On the strain along [100] under uniaxial stress required for a specified density in HfS3 (P2_1/m)

At which strain along [100] under uniaxial stress does the density of HfS3 (P2_1/m) come to 5.479 g/cm³, within a tolerance of 0.010 g/cm³? Calculations with HSE06+D3, carried out in VASP 6.6.1, are used to answer this. Runs were possible at -3, -1.5, 0, +1.5 and +3 % only, and the discussion below is confined to these settings.

The first calculation, at 0 %, gives 5.542 g/cm³. At +3 %, the calculation gives 5.426 g/cm³. This setting was selected because the preceding value was too high and because stretching a crystal usually lowers its density. Linear estimation from the two latest runs suggests a setting of about +1.6 %. The nearest available choice, +1.5 %, is calculated next and yields 5.483 g/cm³. The deviation from the target is within the tolerance. The search is accordingly complete after three runs.

The entries below correspond to the runs just described and are given in the order of execution.

| strain (%) | density (g/cm³) |
|---|---|
| 0 | 5.542 |
| 3 | 5.426 |
| 1.5 | 5.483 |